Search over share of In replaced by Ga for a target lattice parameter a in ScIn3O6 (R3)

Calculations with WC in GPAW were run to find the share of In replaced by Ga that brought the lattice parameter a of ScIn3O6 (R3) to 5.228 Å within 0.020 Å. The available runs covered 0, 33.3, 66.7 and 100 %, and nothing in between or beyond.

A first calculation at 100 % returned 5.111 Å. Since the first run was already at the limit of the range and gave too low a value, the remaining settings all lay in one direction. 33.3 % was selected next. Result: 5.347 Å.

A straight-line estimate through the last two results gave roughly 67 %. Rounded to the nearest available setting, 66.7 %, this yielded 5.234 Å. The tolerance was met, and the search ended here.